Searching vanadium-doped crystals that contain nitrogen for a given substitution energy

The goal: among 11 vanadium-doped crystals that contain nitrogen, find a substitution energy of −2.14 eV. Within 0.10 eV is fine. The substitution energy comes from MACE-MPA-0, run in MACE, candidate by candidate. The table below shows the distance to the site's neighbours for each candidate. We have these from earlier calculations.

```
candidate  crystal structure                     defect  mean distance to neighbours (Å)
HfN                rock salt  V-doped, cell of 32 atoms                            2.241
NbMoN2                 P-6m2  V-doped, cell of 36 atoms                            2.128
CrMo3N4                P-3m1  V-doped, cell of 32 atoms                            2.105
TiNb2N3                 Cmcm  V-doped, cell of 24 atoms                            2.172
Si2GeN4                I-42d  V-doped, cell of 28 atoms                            1.885
HfGeSn2N4                 Cm  V-doped, cell of 32 atoms                            1.846
Hf2Nb3WN6               P3m1  V-doped, cell of 48 atoms                            2.166
MoN2                P6_3/mmc  V-doped, cell of 24 atoms                            2.103
ZrTiNbN3                I4mm  V-doped, cell of 30 atoms                            2.221
Zr4Ti4N5               P-4m2  V-doped, cell of 26 atoms                            2.173
TaW2Mo2N5              P-6m2  V-doped, cell of 40 atoms                            2.142
```

Earlier results for vanadium-doped crystals that contain nitrogen show a pattern. Those with a larger distance to the site's neighbours mostly have a higher substitution energy. We use that to pick the next candidate. First candidate: V-doped MoN2. Result: −0.87 eV. That's above the target. We go for a smaller distance to the site's neighbours: V-doped Si2GeN4, with 1.885 Å. Result: −0.65 eV. The rule of thumb didn't hold for V-doped Si2GeN4. Its result is further from the target. The distance to the site's neighbours alone doesn't decide it. We carry on. We need a lower value, so we choose V-doped HfGeSn2N4, with a smaller distance to the site's neighbours of 1.846 Å. Its result is −2.07 eV. So this is the crystal we were looking for.